The strain normal to the plane of WMoN2 (P3m1) depends on the biaxial strain in the (10-10) plane. The setting at which it reaches -1.049 %, within 0.300 %, is located here by calculations with PBE in VASP 6.6.1. Only the settings -2, -1, +1 and +2 % are accessible to calculation.

A first calculation at -1 % yields 1.387 %.

The value obtained so far is too high. Since a crystal that is stretched in a plane usually gets thinner across it, the next run is made at +1 %, which gives -1.144 %.

This result agrees with the target of -1.049 % within the tolerance, and the search ends after two runs.

An interpolation between the runs places the exact value of -1.049 % at approximately +0.92 %.